Candidate by candidate, PET-OMat-S calculations in UPET 0.3.1 test 10 crystals of two elements for a Young's modulus within 7 GPa of 76 GPa. Earlier work has calculated the volume per atom for all candidates. The table lists them.

| candidate | volume per atom (Å³) |
|---|---|
| AlAg7 (Fm-3m) | 17.480 |
| Cr3Sn (P6_3/mmc) | 14.165 |
| Ge7C5 (R3) | 14.063 |
| CoPt3 (Cu3Au type) | 14.629 |
| CoCu8 (I4/mmm) | 11.689 |
| In2Ni (antifluorite) | 20.175 |
| SiO2 (rutile) | 8.050 |
| NbGa12 (Im-3) | 17.963 |
| Ge3Pb (P3m1) | 28.623 |
| Ni2Cu5 (C2/m) | 11.425 |

Earlier data on crystals of two elements suggest that the volume per atom and the Young's modulus move apart: a larger volume per atom mostly comes with a lower Young's modulus. The choice of candidates follows this.

The first candidate is CoPt3, and its Young's modulus comes out at 215 GPa. Too high. We turn to In2Ni, whose volume per atom is larger at 20.175 Å³, and obtain 80 GPa. The result meets the target of 76 GPa, so this crystal is the answer.